Finding a crystal with a chosen Young's modulus among crystals that contain antimony

The Young's modulus should be 135.1 GPa, within 5.0 GPa. Candidates: 12 crystals that contain antimony, calculated in turn with PET-OMat-S in UPET 0.3.1.

Known volumes per atom of the candidates, from earlier calculations:

<table>
<tr><th>candidate</th><th>structure</th><th>volume per atom (Å³)</th></tr>
<tr><td>Ga5InSb5As</td><td>Cm</td><td>29.94</td></tr>
<tr><td>AlGa3Sb2As2</td><td>Pm</td><td>26.70</td></tr>
<tr><td>TiMn2Co4Sb</td><td>P4/nmm</td><td>13.02</td></tr>
<tr><td>Ni2CuSb</td><td>Heusler</td><td>13.36</td></tr>
<tr><td>Ba2Mg4PbSb3</td><td>P-4m2</td><td>31.01</td></tr>
<tr><td>Ni7Sb</td><td>Fm-3m</td><td>11.83</td></tr>
<tr><td>Fe2SbAs</td><td>Amm2</td><td>15.83</td></tr>
<tr><td>Ce2GaSb4As</td><td>I4mm</td><td>25.01</td></tr>
<tr><td>AlGa5Sb3As2P</td><td>Pm</td><td>26.27</td></tr>
<tr><td>Ga3InSb2N6</td><td>P31m</td><td>14.87</td></tr>
<tr><td>Ga3Sb2P</td><td>Imm2</td><td>26.66</td></tr>
<tr><td>TaSbO5</td><td>Pm</td><td>14.13</td></tr>
</table>

The choice of candidates follows a trend seen earlier for crystals that contain antimony. Those with a larger volume per atom mostly have a lower Young's modulus. Starting with TaSbO5: 176.0 GPa. The result is too high. Moving to a larger volume per atom, Fe2SbAs at 15.83 Å³ gives 134.1 GPa. This crystal matches the target within the tolerance, which ends the search after two runs.